## Search over thickness of a film with (110) faces for the electron affinity of GeO2 (rutile)

Search over thickness of a film with (110) faces for GeO2 (rutile). Target electron affinity: 6.36 eV ± 0.02 eV. Method PBEsol, program GPAW. The crystal structures used here had been relaxed with PBE. The grid of settings is fixed at 6.3, 9.5, 12.7 and 15.9 Å, so every run has to use one of these.

At 12.7 Å the result is 6.73 eV. Above target. One run does not show which way to go, so 9.5 Å is tried next: 6.56 eV. The step went the right way but too little. At 6.3 Å the result is 6.37 eV. The target is met within tolerance after three runs. No further runs.